Hunting for a particular bulk modulus among crystals that contain ytterbium

The task is to find, among 10 crystals that contain ytterbium, one with a bulk modulus of 67.23 GPa, give or take 4.00 GPa. Candidates are calculated one by one with MACE-MPA-0 in MACE.

The formation energy of every candidate is known from earlier calculations and is listed here.

| candidate | formation energy (eV/atom) |
|---|---|
| YbZrSi2 (Amm2) | -0.6366 |
| YbLaAl2O6 (P-3m1) | -3.0060 |
| YbScSi2 (Amm2) | -0.6288 |
| RbYb2TlSe2S2 (R3m) | -1.2240 |
| YbLuAl2O6 (P-3m1) | -3.1770 |
| YbGdAl2O6 (P-3m1) | -3.0788 |
| Yb4S3O (Pm-3m) | -2.2592 |
| YbLaTi2O6 (P4/mmm) | -3.4018 |
| Yb3SnO (Pm-3m) | -1.8444 |
| Yb4SO3 (Pm-3m) | -2.7944 |

Looking at earlier results for crystals that contain ytterbium, a higher formation energy generally comes with a lower bulk modulus. This trend, limited to crystals that contain ytterbium, shapes the search.

For YbGdAl2O6, the first crystal calculated, the bulk modulus is 136.98 GPa. The last result is too high. Going to a higher formation energy means Yb3SnO, with -1.8444 eV/atom, and its result is 68.52 GPa. With that result, the search has found its crystal, after two runs.